The question here is at which biaxial strain in the (100) plane the minimum direct gap of MgTiCu2O4 (C2/m) reaches 0.957 eV, within 0.007 eV. We answer it with LDA calculations in CP2K 2026.2. Before these calculations, the crystal structures had been relaxed with PBE. The settings available for a run are 0, +1, +2 and +3 %, and nothing in between.

Running at 0 % first, we obtain 0.823 eV. With the first run at the end of the range already too low, every remaining candidate lies on one side. The workflow picks +2 % and obtains 0.915 eV.

A linear estimate from the last two runs suggests +2.9 %. The nearest setting on offer is +3 %, and it gives 0.960 eV. This meets the target within the tolerance. The search took three runs in total.